## Searching crystals that contain germanium for a target volume per atom

Goal: find which of 13 crystals that contain germanium comes to a volume per atom of 25.05 Å³, within 0.90 Å³. I ran PBEsol in the unnamed code, one candidate after another.

I had the mean atomic mass for every candidate beforehand. Here it is:

| candidate | mean atomic mass (u) |
|---|---|
| SiGe5N8 (Cc) | 35.9 |
| Ti2NiPtGe2 (P-4m2) | 82.5 |
| NbW4Si7Ge3 (Cm) | 82.9 |
| MgGeBi2 (I-42d) | 128.7 |
| Ge2SiN4 (P2_1/m) | 32.8 |
| ZrSiGeSnO8 (P-1) | 36.6 |
| GeTe (zinc blende) | 100.1 |
| Ni4Pt4Ge3Sn5 (Pm) | 114.2 |
| GeSn2Se4 (C2/m) | 89.4 |
| Ge4Sn (C2/m) | 81.8 |
| YAuGe (P6_3mc) | 119.5 |
| TaV2Ge6 (C222) | 79.8 |
| TiMoGe (P-62m) | 72.1 |

Earlier results for crystals that contain germanium show that those with a higher mean atomic mass mostly have a larger volume per atom. I used this to guide the choice.

I began with MgGeBi2 and got 34.05 Å³.

To bring the value down I chose GeTe, with a lower mean atomic mass (100.1 u). It gives 36.43 Å³.

For GeTe the value went the wrong way despite its mean atomic mass. The rule of thumb does not hold every time, and I carried on. Since the result is above the target, I picked ZrSiGeSnO8, with a lower mean atomic mass of 36.6 u. Its result is 10.39 Å³.

Linear estimate: mean atomic mass of about 72.3 u. Nearest candidate left: TiMoGe (72.1 u), result 15.39 Å³.

Since the result is below the target, I picked GeSn2Se4, with a higher mean atomic mass of 89.4 u. Its result is 25.33 Å³.

That matches the target of 25.05 Å³ within the tolerance, so this crystal is the one, found after five runs.